## Adjusting pressure to reach a target volume per atom for TiNbCl6 (Fm-3m)

The task is to find the pressure at which TiNbCl6 (Fm-3m) has a volume per atom of 25.424 Å³, to within 0.080 Å³. I use PBEsol in GPAW for the runs. Only the following settings can be used for a run: 0, 1, 2 and 4 GPa.

I start at 0 GPa, which gives 26.981 Å³. At this point the result was too high. It is known that pressure lowers the volume per atom, so the next run used 2 GPa and gave 26.147 Å³.

From the last two runs, a linear estimate gives roughly 3.7 GPa. I use 4 GPa, as close as the settings allow, and get 25.431 Å³. That is within the tolerance, so the search stops here.